The question is which pressure gives Zr3HfO8 (Cmmm) a lattice parameter a of 7.130 Å, allowing 0.003 Å. It is settled by PBEsol calculations in VASP. Of all possible settings, only 0, 2, 4 and 6 GPa are covered by calculations.

The first run, at 0 GPa, gives 7.149 Å.

So far the result is too high, and pressure usually shortens the lattice parameters. The search therefore moves to 2 GPa, which gives 7.131 Å. With that, the result lies within the tolerance, and the search stops after two runs.